### Finding the pressure that sets the Debye temperature of BaSe (rock salt)

This search looks for the pressure at which the Debye temperature of BaSe (rock salt) comes to 220.0 K, within 0.6 K. Each run uses PBEsol in Quantum ESPRESSO. Only the values 0, 1, 2 and 4 GPa can be sampled in the calculations.

We start at 0 GPa. The result is 215.1 K. Run one used the outermost setting, and the value came out too low. The remaining settings are all on one side. The search moved to 1 GPa. This run gave 218.8 K. The step went the right way. Going further, to 2 GPa, gives 221.9 K. We found no setting that fits. 1 GPa and 2 GPa are neighbouring settings, and their results bracket the target of 220.0 K. Both fall outside the tolerance. 1 GPa gives the closest value, 218.8 K. A straight line between the two results meets the target at about 1.4 GPa.